This memo reports a search for the pressure at which ScTaGe2O6 (Fm-3m) has a volume per atom of 12.720 Å³, to within 0.020 Å³. All runs use TPSS in VASP 6.6.1. Only the following settings can be checked: 0, 1.5, 3 and 4.5 GPa.

The first run, at 4.5 GPa, gives 12.632 Å³.
Current result: too low. It is known that pressure lowers the volume per atom. That points to 3 GPa, which gives 12.733 Å³.
This lies within tolerance of the target of 12.720 Å³, and the search ends after two runs.
For reference, interpolation gives about 3.19 GPa as the setting for exactly 12.720 Å³.